Finding the share of Te replaced by S that gives Sc2Te2Se (single layer) a target film height

We look for the share of Te replaced by S at which Sc2Te2Se (single layer) has a film height of 5.94 Å, within 0.04 Å, and run PET-OMAD-S+D3(BJ) calculations in UPET to find it. The data set contains runs at 0, 33.3, 66.7, 83.3 and 100 % only.

The search begins at 83.3 %, which gives 6.40 Å. Too high, but one run leaves the direction unknown. We therefore run at 66.7 %, which yields 6.50 Å. The direction is wrong. A run on the opposite side, at 100 %, gives 5.95 Å. The result is close enough to the target, and no further run is needed.

This table collects the runs described so far and keeps their order of execution.

```
share replaced (%)  height (Å)
83.3                      6.40
66.7                      6.50
100                       5.95
```